Which of 13 crystals that contain gallium has a Young's modulus of 50.43 GPa, within 6.00 GPa? We calculate the Young's modulus with MACE-MPA-0+D3(BJ) in MACE, one candidate after another.

Earlier calculations give the mean nearest-neighbour distance of each candidate, as the following table lists.

| candidate | mean nearest-neighbour distance (Å) |
|---|---|
| GaIn3S4 (P3m1) | 2.4921 |
| Ga2InN3 (Imm2) | 1.9782 |
| BaLaGaO4 (I4mm) | 2.1645 |
| YAl2Ga2InN6 (P1) | 1.9493 |
| Al2GaSbAs2 (Imm2) | 2.4808 |
| YAlGaN3 (Cm) | 1.9645 |
| Ga3In9Te2Se9S (P31m) | 2.6189 |
| Ga5InTe5Se (Cm) | 2.5728 |
| Al4Ga2Sb3AsP2 (P1) | 2.4312 |
| AlGaPN (P3m1) | 2.0276 |
| Ga5InAs5P (Cm) | 2.4451 |
| MnGa2O4 (spinel) | 2.0275 |
| GaIn3Sb2As2 (P-4m2) | 2.6630 |

Among crystals that contain gallium, a larger mean nearest-neighbour distance mostly goes with a lower Young's modulus, according to earlier results. The search uses this to pick the next candidate.

For the first candidate, Al4Ga2Sb3AsP2, the calculation yields 86.23 GPa. The value exceeds the target, so we move to Ga3In9Te2Se9S, whose mean nearest-neighbour distance of 2.6189 Å is larger. It gives 35.87 GPa. A straight line through the last two results crosses the target at a mean nearest-neighbour distance near 2.5646 Å. We therefore calculate Ga5InTe5Se, whose mean nearest-neighbour distance of 2.5728 Å is closest, and get 39.41 GPa. Drawing a straight line through the two latest results, we expect the target at a mean nearest-neighbour distance of about 2.4293 Å. We take Ga5InAs5P, at 2.4451 Å the closest left, and obtain 85.34 GPa. From a linear estimate through the last two results, the target lies at a mean nearest-neighbour distance of about 2.5422 Å. The closest remaining crystal, GaIn3S4 (2.4921 Å), gives 53.18 GPa. The value lies within the tolerance, so this is the crystal in question and no further candidates need checking.